**Searching over the biaxial strain in the (111) plane for a target strain normal to the plane in Ge (diamond)**

We wish to determine the biaxial strain in the (111) plane that brings the strain normal to the plane of Ge (diamond) to 0.304 %, to within 0.060 %. The calculations are made in ABINIT 10.8.3 with PBE. Only the settings -1.6, -0.8, +0.8 and +1.6 % are available for the calculations.

The first run, at -1.6 %, gives 0.635 %.

The current value is too high. From physics we expect the following: a crystal that is stretched in a plane usually gets thinner across it. Following this, we continue with +0.8 % and obtain -0.354 %.

A straight line through the last two results reaches the target at about -0.80 %. The nearest available setting is -0.8 %, which gives 0.319 %.

Since this value is close enough to the target of 0.304 %, the search is complete. It took three runs.